**Finding the biaxial strain in the (001) plane that gives CuAu (P4/mmm) a chosen product of resistivity and mean free path**

For CuAu (P4/mmm), we look for the biaxial strain in the (001) plane that gives a product of resistivity and mean free path of 7.915 ×10⁻¹⁶ Ω m², to within 0.020 ×10⁻¹⁶ Ω m². Each run is a PBEsol calculation in VASP. The choice is restricted to 0, +0.5, +1 and +1.5 %, since these are the only settings at which a run can be made.

The first run, at 0 %, gives 8.083 ×10⁻¹⁶ Ω m². Starting at an end of the range gave a value that was too high. That leaves a single direction to search in, and the next choice is +0.5 %. It yields 7.921 ×10⁻¹⁶ Ω m². The search is finished, since this value is close enough to 7.915 ×10⁻¹⁶ Ω m². It took two runs.